## Setting the mean nearest-neighbour distance of Mg2ZnO3 (P-6m2) by variation of strain along [1-100] under uniaxial stress

Calculations (MACE-MPA-0, MACE 0.3.16) are used to find at which strain along [1-100] under uniaxial stress the mean nearest-neighbour distance of Mg2ZnO3 (P-6m2) equals 2.0236 Å, to within 0.0007 Å. The available settings are limited to -1.2, 0, +1.2 and +2.4 %.

Starting at +2.4 %, a value of 2.0287 Å is found. Because stretching a crystal usually moves its atoms apart, and the value obtained so far is too high, the search was moved to 0 %. This run gave 2.0195 Å. By a straight line through the two latest results, the target lies at about +1.1 %. The run at +1.2 %, nearest to it, gives 2.0236 Å. The result lies within the tolerance of the target, so the search was ended after three runs.